## Finding the pressure that gives ReMo3S8 (P-6m2) a prescribed lattice parameter a

At what pressure does the lattice parameter a of ReMo3S8 (P-6m2) come to 3.124 Å? A result within 0.001 Å is accepted, and each run is made with PBE+D3(BJ) in GPAW. Only a limited set of settings is available for the calculations, namely 0, 0.5, 1, 1.5 and 2 GPa.

At 0 GPa, the calculation yields 3.145 Å.
The next setting is fixed by the observation that pressure usually shortens the lattice parameters. As the present value is too high, the run is made at 1 GPa. It gives 3.134 Å.
From a linear estimate based on the last two results, the target should be reached near 1.91 GPa. The run is therefore made at 2 GPa, the closest setting available, and 3.124 Å is obtained.
The required value, 3.124 Å, is reproduced within the tolerance, and the search is concluded.